Among 12 bromine-doped crystals, one with a substitution energy of -1.38 eV ± 0.10 eV is sought. Each candidate is calculated in turn, using LDA in CP2K 2026.2. Earlier calculations give the following values of change in volume per atom for the candidates.

```
candidate  crystal structure                                                              defect  change in volume (%)
ZnSnP2                 I-42d                                          Br-doped, cell of 32 atoms                  2.30
Bi2Sb4Te9                 Cm                                          Br-doped, cell of 30 atoms                 -0.01
ZnS                   P6_3mc                                          Br-doped, cell of 32 atoms                  2.63
BiSbTe2Se                R3m                                          Br-doped, cell of 30 atoms                  0.11
SnO                   P4/nmm                                          Br-doped, cell of 32 atoms                  7.30
CuAsS                   Pnma                                          Br-doped, cell of 24 atoms                  2.86
PbSb2Te4                R-3m                                          Br-doped, cell of 28 atoms                  0.23
SiPCl                     Cc                                          Br-doped, cell of 30 atoms                  0.58
MoTeSe                 P-6m2                                          Br-doped, cell of 24 atoms                  0.58
CdZnS2                  P3m1                                          Br-doped, cell of 36 atoms                  2.86
Mo4Te5S3                  Pm                                          Br-doped, cell of 24 atoms                  0.65
Sn2TeSeS2               P3m1  Br-doped, −2% biaxial strain in the (0001) plane, cell of 24 atoms                 -0.47
```

Earlier results for bromine-doped crystals show that those with a larger change in volume per atom mostly have a higher substitution energy. This guides the choice of candidates.

The search begins with Br-doped SnO, which gives 3.73 eV.

Too high. Next is Br-doped Sn2TeSeS2, with the smaller change in volume per atom of -0.47 %, giving -1.43 eV.

This crystal satisfies the search for -1.38 eV. Total: two runs.